This section looks at the mean nearest-neighbour distance of ZnSnN2 (R3m). We look for the thickness of a film with (11-20) faces where it equals 2.023 Å, within 0.002 Å. All runs use MACE-MPA-0 in MACE 0.3.16. The runs are limited to 5.1, 6.8, 8.5 and 10.2 Å.

We begin with a run at 5.1 Å. It gives 1.993 Å.

The search started at one end of the range, and the result was too low. That leaves only the settings on one side. I chose 8.5 Å for the next run. The result was 2.023 Å. This result is within the tolerance. The search took two runs in total.